### Which of the crystals of space group Amm2 has the wanted band gap

The search covers 12 crystals of space group Amm2 and seeks a band gap of 0.437 eV, within 0.100 eV. Each step is one WC calculation in FLEUR. All calculations use structures relaxed earlier with PBEsol. Each candidate's mean atomic mass, known in advance, is given below.

```
candidate    mean atomic mass (u)
Y2Re4SiGeC2                104.74
Ni4CuAuSn2                  91.59
CuPt                       129.31
ZnCd3Se3S                   83.95
NaNbO3                      32.78
AlB3N4                      14.43
PbTiO3                      60.61
La2IrSn4                   134.98
RbNbO3                      45.27
KNbO3                       36.00
Ta2Co5Ir                   106.10
LiNbO3                      29.57
```

Earlier results for crystals of space group Amm2 show that those with a higher mean atomic mass mostly have a smaller band gap. This guides the choice.

AlB3N4 is calculated first and gives 3.119 eV. Since the value is too high, the next candidate has a higher mean atomic mass: Ta2Co5Ir, with 106.10 u. Result: 0.000 eV. A linear estimate puts the target at a mean atomic mass of about 93.26 u. Ni4CuAuSn2, at 91.59 u, is the nearest remaining candidate and gives 0.000 eV. The value falls short of the target, so the choice moves to a lower mean atomic mass. ZnCd3Se3S (83.95 u) gives 0.442 eV. This is the crystal sought, and the search stops here after four runs.